Among 9 crystals that contain iron, which has a density of states near the Fermi level of 1.000 states/eV per atom, within 0.020 states/eV per atom? To find out, we calculated the density of states near the Fermi level of one candidate at a time with PBE in SIESTA.

The table below lists the mean atomic mass of each candidate, which is already known.

| candidate | structure | mean atomic mass (u) |
|---|---|---|
| La2FeMoGe2 | P-4m2 | 95.8 |
| FeCo3B4 | Pm | 34.5 |
| FePt2 | I4/mmm | 148.7 |
| GaInFeO4 | R3m | 43.5 |
| Fe3Ag | Cu3Au type | 68.9 |
| LaFePtGe2 | I-4m2 | 107.0 |
| LaFeO3 | Imma | 48.6 |
| GaFe3C | Pm-3m | 49.9 |
| Fe2CoSi | P4/mmm | 49.7 |

Among crystals that contain iron, a higher mean atomic mass mostly goes with a higher density of states near the Fermi level, according to earlier results. This guides which candidate to try next.

The search begins with Fe2CoSi. Its density of states near the Fermi level is 0.765 states/eV per atom. Since the result is too low, we moved to a higher mean atomic mass and calculated La2FeMoGe2 (95.8 u), obtaining 1.012 states/eV per atom. With this result, the crystal is identified after two runs.